Suppose we need the shear modulus of BP (zinc blende) to be 167.2 GPa, within 6.0 GPa. We find the share of B replaced by Al that achieves this by calculating with PBEsol in VASP at one setting after another. The calculations can only be run at the following settings: 0, 25, 50, 75 and 100 %.

Our first calculation is at 75 %. The result is 57.9 GPa.

The result lies below the target, but from a single run the right direction is unknown. A run at 100 % gives 45.7 GPa.

We stepped the wrong way. Going the other way, to 50 %, gives 74.6 GPa.

That was a step the right way, yet too small. The next run is further on, at 0 %, and it yields 163.5 GPa.

That is close enough to the target of 167.2 GPa, and no further runs were needed. In total the search took four runs.

The table below lists every run described above, in the order in which it was made.

```
share replaced (%)  shear modulus (GPa)
75                                 57.9
100                                45.7
50                                 74.6
0                                 163.5
```